**Selecting among crystals of space group Imm2 by formation energy**

This search covers 9 crystals of space group Imm2. The target formation energy is -0.652 eV/atom, with a tolerance of 0.100 eV/atom. One candidate at a time is calculated with MACE-MPA-0+D3(BJ), using MACE.

The following table gives one known value per candidate, the mean atomic mass.

| candidate | mean atomic mass (u) |
|---|---|
| BaSrTi2O6 | 41.7 |
| Li4NbBi2SbO12 | 42.6 |
| TaNbAs2 | 105.9 |
| TaNbN2 | 75.5 |
| Al2GaAs3 | 58.1 |
| BaHfAl2O6 | 46.6 |
| TaNbP2 | 84.0 |
| TaNbSb2 | 129.3 |
| Ga2SeS2 | 56.5 |

Earlier results for crystals of space group Imm2 help here. In them, mean atomic mass and formation energy mostly increase together. The choice of candidate follows from this.

TaNbSb2 is the first candidate. It gives a formation energy of -0.061 eV/atom.

Since the result is too high, the next candidate has a lower mean atomic mass. It is TaNbAs2, whose mean atomic mass is 105.9 u. The calculation gives -0.644 eV/atom.

This value is close enough to -0.652 eV/atom. The search is complete after two runs.